Among 12 films with (100) faces, we look for one with an ionisation energy of 5.29 eV, to within 0.06 eV. Each candidate is calculated in turn, with LDA in SIESTA 5.4.2. The geometries come from an earlier relaxation with PBEsol.

Here is the band gap for each candidate, taken from earlier calculations.

```
candidate,crystal structure,film,band gap (eV)
AlH3(100),Pnnm,8.1 Å,2.3
YScO3(100),C2/m,17.5 Å,3.7
MgZnO2(100),Pmmn,9.0 Å,1.0
Al2InSbAs2(100),Imm2,4.2 Å,1.5
Cd3Hg2Se5(100),I-4m2,8.7 Å,1.1
SrHfO3(100),Pnma,8.6 Å,3.7
CdCu2SiTe4(100),I-42m,12.2 Å,0.5
Si5Sn(100),I-4m2,"7.9 Å, H-capped",0.8
Si5Ge(100),I-4m2,"7.8 Å, H-capped",1.1
CsNa3O2(100),C2/m,6.7 Å,1.1
LiMnPO4(100),I-4,12.1 Å,1.3
InAlN2(100),Pna2_1,5.7 Å,1.4
```

Earlier results give a guide for films with (100) faces: when the band gap is larger, the ionisation energy is mostly higher as well.

Our first calculation, for MgZnO2(100), gives 4.84 eV.

The value is too low. Going to a larger band gap, the next candidate is Al2InSbAs2(100) at 1.5 eV, giving 5.33 eV.

So this is the crystal we wanted, and the search ends here.